For BN (zinc blende), the biaxial strain in the (001) plane is varied until the density equals 3.74 g/cm³ within 0.01 g/cm³. Each run uses GFN1-xTB in tblite 0.8.0. Runs are possible only at the following settings: -4.5, -3, -1.5 and 0 %.

A first calculation at -1.5 % gives 3.58 g/cm³. -3 % is chosen next because the value so far is too low and stretching a crystal usually lowers its density. It gives 3.66 g/cm³. A straight line through the last two runs reaches the target at about -4.5 %. The nearest available setting is -4.5 %, which gives 3.74 g/cm³. The value is within the tolerance. The search ends.